Question: which of 10 crystals with the rock-salt structure has a lattice parameter a of 5.74 Å, within 0.04 Å? The lattice parameter a is calculated one candidate at a time with PBE in VASP 6.6.1. Known mean atomic mass of each candidate:

```
candidate  mean atomic mass (u)
MoF                       57.47
BeAu                     102.99
NbI                      109.90
CaOs                     115.15
LiBr                      43.42
LaSb                     130.34
HfN                       96.25
HgOs                     195.41
FeSi                      41.97
CaO                       28.04
```

Among crystals with the rock-salt structure, a higher mean atomic mass has mostly gone with a larger lattice parameter a in earlier results. The search uses this to pick candidates.

1. The search starts at LaSb, which gives a lattice parameter a of 6.55 Å.
2. To bring the value down, MoF is chosen for its lower mean atomic mass (57.47 u). Result: 4.79 Å.
3. A straight line through the last two results puts the target at a mean atomic mass of about 96.80 u. Nearest remaining: HfN (96.25 u), which gives 4.54 Å.
4. The result for HfN moved away from the target, against the rule of thumb. Mean atomic mass is not all that counts. The search continues. To bring the value up, CaOs is chosen for its higher mean atomic mass (115.15 u). Result: 5.80 Å.
5. Drawing a straight line through the last two results gives about 114.25 u for the mean atomic mass. Of those left, NbI (109.90 u) is nearest: 5.76 Å.

This crystal is the one that was looked for, and the search ends.